An effective electron mass of 0.25 mₑ, to within 0.01 mₑ, is wanted from among 10 crystals of space group Cm. The effective electron mass is worked out in VASP with mBJ, one crystal at a time. The structures had been relaxed beforehand with r2SCAN. Each candidate has a known minimum direct gap from earlier calculations. They are as follows.

| candidate | minimum direct gap (eV) |
|---|---|
| Al3GaO6 | 5.95 |
| MgZnS2 | 4.40 |
| In4Te5S | 1.24 |
| Al2SiGeO7 | 5.66 |
| LuAlGa2O6 | 4.43 |
| Al3GaS6 | 2.71 |
| Cd4TeSe3 | 1.61 |
| Rb2Au2I5Cl | 0.68 |
| Al3GaSe6 | 1.75 |
| Y2AlIn3N6 | 1.58 |

For crystals of space group Cm, earlier results link a larger minimum direct gap with a larger effective electron mass in most cases. That trend steers the choice of candidate.

1. First candidate: MgZnS2. It gives 0.31 mₑ.
2. Above the target, so the search moves to a smaller minimum direct gap. Al3GaS6, with 2.71 eV, gives 0.56 mₑ.
3. The result for Al3GaS6 moved away from the target, against the rule of thumb. So minimum direct gap is not all that counts. The search continues. Since the value is too high, Rb2Au2I5Cl is chosen for its smaller minimum direct gap of 0.68 eV. Its result is 0.24 mₑ.

This crystal is the one sought. The search is complete after three runs.